## Finding the strain along [001] under uniaxial stress at which TiSiGe (C2/c) has a desired density

The aim was to find the strain along [001] under uniaxial stress at which TiSiGe (C2/c) attained a density of 5.501 g/cm³ within 0.004 g/cm³. Calculations were performed with MACE-MPA-0 in MACE. Only the settings -1, 0, +1 and +2 % were available for the calculations.

The starting point was 0 %, with a result of 5.472 g/cm³.

It is known that stretching a crystal usually lowers its density. As the current value was too low, -1 % was tried next and yielded 5.500 g/cm³. This met the target of 5.501 g/cm³ within the tolerance, completing the search after two runs.